## Finding the biaxial strain in the (001) plane that gives HfNb2Pb3O9 (Cmmm) the volume per atom we want

You wanted to know at which biaxial strain in the (001) plane HfNb2Pb3O9 (Cmmm) has a volume per atom of 13.48 Å³, to within 0.05 Å³. I ran PBE in CP2K 2026.2 at several settings to find out. Keep in mind that the calculations can only be done at -2.4, -1.2, 0, +1.2 and +2.4 %.

I started at 0 %, which gave 13.93 Å³. With the current value too high, and given that stretching a crystal usually gives it more volume, the sensible next step was -1.2 %. It produced 13.71 Å³.

Going by a straight line through the last two points, about -2.5 % should hit the target. The nearest setting, -2.4 %, gave 13.50 Å³. Since that falls inside the tolerance, no further runs were needed. In total it took three runs.